The question is which of 12 crystals that contain zinc has a formation energy of -0.59 eV/atom, within 0.05 eV/atom. The formation energy is calculated with SevenNet-0 in SevenNet 0.13.0, one candidate at a time.

The candidates and their mean nearest-neighbour distance, as known from earlier calculations, are set out below.

```
candidate     structure  mean nearest-neighbour distance (Å)
Zn2Cd2TeSe3        P3m1                                2.580
RbZn2BCl2O3         R32                                1.934
LaZnNi            P-62m                                2.763
MgZn5Cd2Te8        P3m1                                2.719
Mg2Zn3Cd3O8        P3m1                                2.032
Y4ZnP4O           P-43m                                2.283
ZnSiN2              R3m                                1.797
Mg2ZnS3           P-3m1                                2.584
ZnCd5S6            P31m                                2.486
Zn2GaPt           F-43m                                2.707
Mg3Zn2CdTe6          Pm                                2.754
ZnSnSbAs     I2_12_12_1                                2.587
```

Earlier results for crystals that contain zinc show that those with a larger mean nearest-neighbour distance mostly have a higher formation energy, and this trend guided the choice.

1. The initial candidate, Zn2GaPt, has a calculated formation energy of -0.30 eV/atom.
2. The result lies above the target, and the search moves to a smaller mean nearest-neighbour distance. For ZnCd5S6 (2.486 Å) the calculation yields -0.66 eV/atom.
3. According to a linear estimate, the target corresponds to a mean nearest-neighbour distance of about 2.529 Å. The candidate closest to this among those left is Zn2Cd2TeSe3 (2.580 Å), with a result of -0.61 eV/atom.

This crystal is therefore the one that was sought, and the search ended there.